At which strain along [111] under uniaxial stress does the minimum direct gap of TiNiGe (half-Heusler) come to 0.931 eV, within 0.009 eV? Calculations with HLE16, carried out in VASP 6.6.1, are used to answer this. The crystal structures had been relaxed with HSE06 before these calculations. Runs are possible at 0, +0.8, +1.6 and +2.4 %, and at no intermediate or other setting.

The initial calculation at 0 % yields 0.948 eV. The first run, at the extreme setting, gave a value that was too high, which leaves only one direction open. The run at +0.8 % comes next and yields 0.905 eV. Since 0 % and +0.8 % are adjacent settings whose results enclose the target of 0.931 eV, and neither lies within the tolerance, no suitable setting exists. The best available is 0 %, giving 0.948 eV. A linear estimate between the two results puts the target at about +0.32 %.